This search varies the strain along [110] under uniaxial stress for SrCu2O2 (I4_1/amd). The target is a volume per atom of 14.501 Å³, give or take 0.009 Å³. The calculations use r2SCAN in the unnamed plane-wave code. Runs are possible only at -1.6, -0.8, 0, +0.8 and +1.6 %.

First run: at 0 %, the value is 14.593 Å³.

So far the result is too high. Since stretching a crystal usually gives it more volume, the next run uses -0.8 %. The result is 14.547 Å³.

A linear estimate from the last two runs points to about -1.60 %. We run at -1.6 %, the closest setting available. The result is 14.502 Å³.

The result lies within the tolerance. No further runs are needed.